### Tuning the volume per atom of Hg8Te7Se (Pmm2) by biaxial strain in the (001) plane

To establish the biaxial strain in the (001) plane at which the volume per atom of Hg8Te7Se (Pmm2) equaled 33.239 Å³ to within 0.060 Å³, a series of Stillinger-Weber calculations was run in LAMMPS 22 Jul 2025. Only the settings -2.4, -1.2, 0, +1.2 and +2.4 % were available for the calculations.

The first run, at 0 %, gave 32.965 Å³.

The value obtained so far was too low. Since stretching a crystal usually gives it more volume, the search moved to +1.2 %, which gave 33.257 Å³.

The result was accordingly accepted as matching the target of 33.239 Å³, and the search was stopped.

From interpolation between the runs, the exact target of 33.239 Å³ was estimated at about +1.13 %.